For IrMo3 (Pm-3n) I look for the biaxial strain in the (001) plane that brings the density of states near the Fermi level to 1.197 states/eV per atom within 0.004 states/eV per atom. The runs are PBEsol calculations done in the unnamed plane-wave code. I can only run calculations at the following settings: -1.2, 0, +1.2 and +2.4 %.

At +2.4 % the result is 1.227 states/eV per atom.

I began at an extreme setting, and the value came out too high. That leaves the settings on a single side, and of these I take +1.2 % next. The result is 1.199 states/eV per atom.

The result falls inside the tolerance, and I stop the search at this point.